# Finding the pressure at which Zn6Te2Se3S (P3m1) reaches the wanted band gap

The question here is at which pressure the band gap of Zn6Te2Se3S (P3m1) reaches 0.45 eV, within 0.01 eV. I answered it with PW91 calculations in VASP 6.6.1. I should say that runs are possible at 0, 1.5, 3 and 4.5 GPa and at nothing in between.

I started at 0 GPa, which gave 0.33 eV. Next comes 1.5 GPa, with a result of 0.39 eV. The reason for this choice is that the first run, at an end of the available settings, gave a value that was too low, which leaves only one side open.

Drawing a straight line through the last two results puts the target at roughly 3.0 GPa. The closest setting I could use was 3 GPa, and it gave 0.45 eV. That meets the target within the tolerance, so there was no need to go further. In all, the search used three runs.